Target: an in-plane stress of −4.18 GPa for FeSeS (Pmn2_1), within 0.80 GPa. I vary the biaxial strain in the (100) plane and calculate with PBEsol, using GPAW. I can only run the calculation at -2.4, -1.2, +1.2 and +2.4 %.

First run, at +1.2 %: 3.76 GPa. Current result: too high. Because more stretching needs more tensile stress, the next setting is −2.4 %. It gives −8.91 GPa. From a straight line through the last two runs: about −1.1 %. Next run at −1.2 %, the closest I can use. Result: −4.22 GPa. That meets the target of −4.18 GPa, and I end the search.